## Setting the biaxial strain in the (100) plane to reach a target mean nearest-neighbour distance in ZrHfTi2O8 (C222)

The aim was a mean nearest-neighbour distance of 1.987 Å for ZrHfTi2O8 (C222), within 0.001 Å, by varying the biaxial strain in the (100) plane. Calculations used PBE in VASP 6.6.1. Only -2, -1, 0, +1 and +2 % are available as settings for the runs.

At +2 %, the result is 2.009 Å. The current result is too high. Because stretching a crystal usually moves its atoms apart, the search moved to 0 %, which gave 1.998 Å. A straight line through the last two runs reaches the target at about −2.0 %. The nearest available setting is −2 %, which gives 1.987 Å. The target was 1.987 Å, and this result is within the tolerance. The search ended after three runs.